We look for the strain along [001] under uniaxial stress at which TiAlIrRu (P4mm) has a mean nearest-neighbour distance of 2.631 Å, within 0.001 Å, using PBE calculations in CP2K 2026.2. Calculations are available only at the following settings: -1.5, 0, +1.5 and +3 %.

A first calculation at 0 % yields 2.625 Å. So far the result is too low. It is known that stretching a crystal usually moves its atoms apart. The search therefore continues with +3 % and obtains 2.636 Å. The last two runs, joined by a straight line, point to about +1.6 %. The run at +1.5 %, the nearest setting, gives 2.630 Å. Here the result meets the tolerance, and the search ends.